## Strain along [0001] under uniaxial stress as a handle on the volume per atom of HgGeSb2 (R3m)

I looked for the strain along [0001] under uniaxial stress that brings the volume per atom of HgGeSb2 (R3m) to 33.253 Å³, within 0.020 Å³, using MACE-MPA-0 in MACE 0.3.16. Only -0.8, 0, +0.8 and +1.6 % are available as settings for the runs, so intermediate values can't be checked directly.

First run: 0 %, giving 33.366 Å³. As the value is too high and stretching a crystal usually gives it more volume, the search shifts to -0.8 %. That run gave 33.261 Å³. That's within the tolerance, so the search is done.